Pressure required for a given lattice parameter c of NbN (WC type)

Calculations with PBEsol in Quantum ESPRESSO are used to find the pressure that gives NbN (WC type) a lattice parameter c of 2.8428 Å, with a tolerance of 0.0010 Å. Runs are available at 0, 3, 6, 9 and 12 GPa and at no intermediate or further settings.

The first calculation is done at 0 GPa and gives 2.8573 Å. Because pressure usually shortens the lattice parameters, a value that is too high indicates which side to search. The next setting was 6 GPa, and the result was 2.8433 Å. The result is within the tolerance, which ends the search. In total, two runs were needed.